**Finding the strain along [010] under uniaxial stress that gives Ga2O3 (C2/m) a set minimum direct gap**

We calculate the minimum direct gap of Ga2O3 (C2/m) with HSE06@PBE in GPAW at several values of the strain along [010] under uniaxial stress until it equals 3.857 eV within 0.010 eV. Before these calculations, the structures were relaxed using r2SCAN. The calculations can be run at 0, +1.2, +2.4 and +3.6 % and at no other setting.

At +2.4 %: 3.884 eV. Too high, and one run shows no direction, so a second run follows at +1.2 %: 3.953 eV. Wrong direction, so the next run goes to the other side, at +3.6 %: 3.810 eV. The search ends without a match. The results for +2.4 % and +3.6 % enclose 3.857 eV, yet both miss the tolerance, +2.4 % being closer with 3.884 eV. A straight line gives about +2.8 %.